Among 8 crystals with the rutile structure, we look for one with a maximum zone-centre phonon frequency without LO shift of 637.70 cm⁻¹, to within 20.00 cm⁻¹. Candidates are calculated one after another with r2SCAN in VASP 6.6.1. The volume per atom of every candidate is already known from earlier calculations. The table lists these values.

| candidate | volume per atom (Å³) |
|---|---|
| PdF2 | 13.48 |
| TiS2 | 19.64 |
| MoO2 | 11.46 |
| WO2 | 11.09 |
| MgF2 | 10.73 |
| GeO2 | 9.35 |
| SiO2 | 7.80 |
| SnO2 | 12.14 |

For crystals with the rutile structure, earlier results link volume per atom and maximum zone-centre phonon frequency without LO shift: where the volume per atom is larger, the maximum zone-centre phonon frequency without LO shift is mostly lower. This trend guides the choice.

Starting with SiO2, the maximum zone-centre phonon frequency without LO shift comes out as 957.97 cm⁻¹. The result is too high. With a larger volume per atom of 13.48 Å³, PdF2 is next and gives 423.45 cm⁻¹. A straight line through the last two points reaches the target at a volume per atom near 11.20 Å³. Closest among the rest is WO2, with 11.09 Å³, giving 722.10 cm⁻¹. The linear estimate from the last two results places the target near a volume per atom of 11.77 Å³. The closest candidate left is MoO2 (11.46 Å³), which yields 604.81 cm⁻¹. The search ends without a match. From the results so far and the rule that guided the search, the wanted crystal should have a volume per atom between 11.09 Å³ and 11.46 Å³. None of the untried candidates falls in that range. The closest result is that of MoO2, with 604.81 cm⁻¹.